This entry records a search among 11 films with (0001) faces for an electron affinity of 3.5 eV, within 0.1 eV. I run LDA in SIESTA for one candidate at a time. I used structures relaxed with PBEsol as input for these calculations. From earlier calculations I already have the band gap for every candidate, listed below.

| candidate | crystal structure | film | band gap (eV) |
|---|---|---|---|
| MgGeO3(0001) | R-3 | 13.8 Å | 3.753 |
| Ga2O3(0001) | R-3c | 9.0 Å | 2.842 |
| GaInO3(0001) | R-3 | 18.8 Å | 1.729 |
| Si7Se2O12(0001) | – | 13 Å, Se at the surface | 2.324 |
| TiZnO3(0001) | R-3 | 13.8 Å | 3.125 |
| Ge3N4(0001) | – | 8 Å, N at the surface | 0.675 |
| SiO2(0001) | P3_221 | 5.5 Å | 3.591 |
| Ge15P2N18(0001) | – | 8 Å, P at the surface | 0.865 |
| Si7S2O12(0001) | – | 13 Å, S at the surface | 2.844 |
| Ge15Sb2N18(0001) | – | 8 Å, Sb at the surface | 0.711 |
| Si3N4(0001) | P6_3/m | 7.3 Å | 1.758 |

Earlier results for films with (0001) faces show that those with a larger band gap mostly have a smaller electron affinity. I use this to guide the choice.

The first run, on Si7S2O12(0001), gives 4.3 eV. The result is too high. Next is MgGeO3(0001), whose band gap is larger at 3.753 eV, and it gives 2.2 eV. The last two results define a straight line that reaches the target at a band gap of about 3.190 eV. Of the candidates not yet calculated, TiZnO3(0001) (3.125 eV) is closest, and its result is 3.5 eV. I stop at TiZnO3(0001), which gives 3.5 eV, close enough to 3.5 eV. I needed three runs.